Which of 16 crystals that contain chromium has a Debye temperature of 559 K, within 20 K? The Debye temperature is calculated for one candidate at a time with PET-OMat-S in UPET 0.3.1. Earlier calculations provide the volume per atom for every candidate, as shown below.

| candidate | structure | volume per atom (Å³) |
|---|---|---|
| MnCrSe2 | P-3m1 | 18.87 |
| CrN | I4/mmm | 8.79 |
| CrCu5 | Cmmm | 12.29 |
| CrW3Mo2N6 | R3 | 9.84 |
| NbCrO4 | Cmmm | 11.39 |
| Hf5TiCr2N8 | I4/mmm | 10.90 |
| CrCdS2 | R3m | 23.28 |
| TiTa2CrN4 | P3m1 | 12.36 |
| ZrCrSiC | R3m | 13.56 |
| HfCrWC3 | P3m1 | 10.51 |
| Ti2CrAl12Mo | P4/mmm | 15.25 |
| NbCrRu4N6 | P-3m1 | 9.75 |
| Zr2CrMo5N8 | P2/m | 10.41 |
| CrRuN2 | P3m1 | 11.04 |
| CrCd2O4 | I4/mmm | 12.09 |
| HfCrAlC | P6_3mc | 13.89 |

Among crystals that contain chromium, a larger volume per atom has mostly gone with a lower Debye temperature in earlier results. The choice of candidates follows this rule.

CrRuN2 is taken first and gives 336 K.

To raise the result, CrN, with a smaller volume per atom of 8.79 Å³, is calculated next: 743 K.

A straight line through the last two results puts the target at a volume per atom of about 9.81 Å³. Of those left, CrW3Mo2N6 comes nearest (9.84 Å³) and gives 645 K.

From the last two results, a linear estimate gives a volume per atom of about 10.76 Å³. The closest candidate left is Hf5TiCr2N8 (10.90 Å³), which gives 520 K.

The last two results, joined by a straight line, point to a volume per atom near 10.57 Å³. Among those left, HfCrWC3 at 10.51 Å³ is closest, and it gives 557 K.

This crystal meets the criterion, and the search concludes after five runs.